We want the pressure at which NiSi (Pmmn) has a Fermi velocity of 5.95 ×10⁵ m/s, to within 0.01 ×10⁵ m/s, and we find it with PBE calculations in VASP 6.6.1. Results can be obtained for 0, 4, 8 and 12 GPa and nothing in between.

The search opens at 8 GPa, with a result of 5.92 ×10⁵ m/s. It is too low so far, but one run alone cannot tell us which way to move. A second run at 0 GPa gives 5.79 ×10⁵ m/s. That was the wrong direction, so the next run goes the other way, to 12 GPa, and gives 5.95 ×10⁵ m/s. This is close enough to the target of 5.95 ×10⁵ m/s, and the search stops.